Calculations with MS2 in VASP 6.6.1 are used to find, among 12 crystals that contain germanium, a crystal with a band gap of 4.4 eV, within 0.1 eV. The candidates are treated one at a time. Structural relaxation had been carried out beforehand with PBEsol, and the resulting structures were used without further change.

Each candidate is listed below together with its mean atomic mass, which is already known.

```
candidate,structure,mean atomic mass (u)
GeSn5N8,Pm,55.6
HfSi2GeO8,I-4m2,36.3
TiTaGe2O6,Fm-3m,47.0
SiGe,zinc blende,50.4
SiGe3,P3m1,61.5
TiPt7Si5Ge3,Pm,110.7
Rb2Zn3GeAs4,C222,73.9
SiGeO4,P2_1,27.5
ZrGeO4,Cmmm,38.0
Co5Ru2Si2Ge2,P3m1,63.5
GeSn3O8,C2/m,46.4
Ge2SnN4,Pm,45.7
```

In selecting candidates, use is made of the observation, based on earlier results for crystals that contain germanium, that a higher mean atomic mass is mostly associated with a smaller band gap. For TiPt7Si5Ge3, the first crystal considered, the band gap comes out as 0.0 eV. The result is below the target, which points to a crystal with a lower mean atomic mass. For HfSi2GeO8, with a mean atomic mass of 36.3 u, the value obtained is 1.9 eV. This value is too low, so a crystal with a lower mean atomic mass is considered next: SiGeO4, whose mean atomic mass is 27.5 u. It gives 4.3 eV. The result matches the target of 4.4 eV within the tolerance, so this crystal is identified as the one sought.